At which biaxial strain in the (001) plane does the volume per atom of PtSb2 (Pa-3) reach 21.849 Å³, within 0.050 Å³? Calculations with HSE06 in the unnamed plane-wave code answer this. Only -2.25, -1.5, -0.75 and 0 % are possible as settings for the runs.

Starting at -1.5 %, the calculation gives 21.997 Å³. The current result is too high, and stretching a crystal usually gives it more volume. The search therefore continues with -2.25 %, which gives 21.744 Å³. No available setting meets the target. The neighbouring settings -2.25 % and -1.5 % give results on either side of 21.849 Å³, but both miss the tolerance. Closest is -2.25 %, at 21.744 Å³. Linear interpolation puts the target at about -1.94 %.